Calculations with PBE, run in VASP 6.6.1, are used to find the strain along [1-100] under uniaxial stress that gives Ga3InP4 (R3m) a transverse strain of -0.42 % within 0.05 %. Runs may be made at -2.4, -1.2, +1.2 and +2.4 %. No other settings are possible.

A first run is made at +2.4 %. It gives -0.52 %. The value obtained is too low. Physically, a crystal that is stretched in one direction usually shrinks across it. The search accordingly proceeds to +1.2 %, with a result of -0.27 %. Result: no setting found. The target (-0.42 %) lies between the values from +1.2 % and +2.4 %, two neighbouring settings, and both miss the tolerance. The closest value is -0.52 %, from +2.4 %. A linear estimate between them gives about +1.9 %.